Calculations with PBEsol, run in VASP 6.6.1, are used here to find the strain along [110] under uniaxial stress that brings the uniaxial stress of ZnO (zinc blende) to 1.22 GPa within 0.30 GPa. Runs are possible at -2.4, -1.2, +1.2 and +2.4 %, and at no other settings.

To begin with, a calculation at −1.2 % yields −1.34 GPa. The result so far is too low, and physics points the way: more stretching needs more tensile stress. Moving accordingly to +1.2 % gives 1.31 GPa. That is within the tolerance, so the search ends after two runs. For exactly 1.22 GPa, interpolation between the runs gives a setting of about +1.12 %.